The aim was to find the share of Zn replaced by Ag for which the density of states near the Fermi level of Zn (hcp) equals 0.282 states/eV per atom within 0.004 states/eV per atom. All runs used PBEsol in VASP. Calculations are available only at the following settings: 0, 12.5, 62.5, 75 and 100 %.

We began at 75 %, which yields 0.271 states/eV per atom. The result is too low. Because one run does not reveal the trend, a further calculation at 100 % was carried out, giving 0.289 states/eV per atom. Although the target of 0.282 states/eV per atom is bracketed by the results at the adjacent settings 75 % and 100 %, neither result lies within the tolerance. Of the two, 100 % comes closest, giving 0.289 states/eV per atom. Interpolating linearly between them places the target near 90 %.